Target for ZnSe (wurtzite): volume per atom of 22.07 Å³, tolerance 0.05 Å³. The setting varied is biaxial strain in the (0001) plane. Calculations use PBEsol in VASP 6.6.1. Only -1.5, -0.75, 0, +0.75 and +1.5 % are open for calculation.

First run at 0 % gives 22.42 Å³. As stretching a crystal usually gives it more volume, a value that is too high calls for a step toward -1.5 %. That run gives 21.96 Å³.

Target bracketed by -1.5 % and 0 %. At -0.75 %, in between, the result is 22.19 Å³. -1.5 % and -0.75 % are adjacent settings whose results enclose 22.07 Å³. Neither is within tolerance, so the search stops without a match. -1.5 % is nearer, at 21.96 Å³. By linear interpolation the target would be reached at about -1.14 %.